### A target volume per atom among crystals that contain caesium

The question is which of 10 crystals that contain caesium reaches a volume per atom of 34.61 Å³, with a tolerance of 1.00 Å³. PBE+D3(BJ) calculations in the unnamed code test one candidate at a time.

Already available for each candidate is its mean atomic mass, as follows.

| candidate | structure | mean atomic mass (u) |
|---|---|---|
| CsI | CsCl type | 130 |
| Cs2O | P-3m1 | 94 |
| CsSnBr3 | cubic perovskite | 98 |
| CsV3Sb5 | P6/mmm | 99 |
| Cs2Mo2PbO8 | R-3m | 61 |
| Cs2Ga2Se5 | C2/c | 89 |
| CsTa2S4 | P-6m2 | 89 |
| Cs2Br | CdI2 type | 115 |
| CsSnI3 | cubic perovskite | 126 |
| CsBr | CsCl type | 106 |

Among crystals that contain caesium, a higher mean atomic mass mostly goes with a larger volume per atom, according to earlier results. The choice of candidate follows this. Calculated first, CsSnBr3 gives a volume per atom of 39.30 Å³. The result is too high. Next is Cs2O, whose mean atomic mass is lower at 94 u, and it gives 34.23 Å³. This crystal is the one that was looked for, so the search ends here.